## Which of the films that contain antimony has the electron affinity we want

Among 12 films that contain antimony, which one has an electron affinity of 3.47 eV, within 0.04 eV? We calculate the electron affinity one candidate at a time with HSE06+D3(BJ) in VASP 6.6.1. The starting point is a set of structures relaxed with PBEsol, a different method from the one behind these results. The earlier calculations give us the band gap of every candidate, as the table shows:

| candidate | crystal structure | film | band gap (eV) |
|---|---|---|---|
| In3Sb2P(010) | Imm2 | 13.4 Å | 1.045 |
| Al4GaSb5(100) | Imm2 | 8.7 Å | 1.271 |
| AlSb(110) | zinc blende | 6.5 Å | 0.292 |
| KCdSb(100) | P4/nmm | 11.9 Å | 0.787 |
| Al2In3SbAs4(010) | Cm | 6.4 Å | 0.871 |
| InSb(110) | zinc blende | 6.9 Å | 0.663 |
| Al5Sb2P3(100) | I-4m2 | 4.1 Å | 1.925 |
| BiSbTe2S(010) | Cm | 8.4 Å | 0.987 |
| AlGaSbP(11-20) | P3m1 | 6.1 Å | 1.033 |
| Al2Ga3Sb5(100) | Imm2 | 8.7 Å | 1.209 |
| In2B2SbP3(11-20) | – | 7 Å, Sb at the surface | 0.986 |
| AlGa2InSb4(11-20) | P3m1 | 11.0 Å | 1.407 |

So, going by earlier results for films that contain antimony, a larger band gap mostly means a smaller electron affinity, and that is how the candidate is chosen. Our first pick is AlSb(110). It comes out at 4.95 eV. The result is too high, so a crystal with a larger band gap comes next: AlGa2InSb4(11-20), with a band gap of 1.407 eV. It gives 3.71 eV. We're above the target, so we pick Al5Sb2P3(100), whose band gap of 1.925 eV is larger. That gives 3.49 eV. That matches the target of 3.47 eV, so this is the crystal the search was after.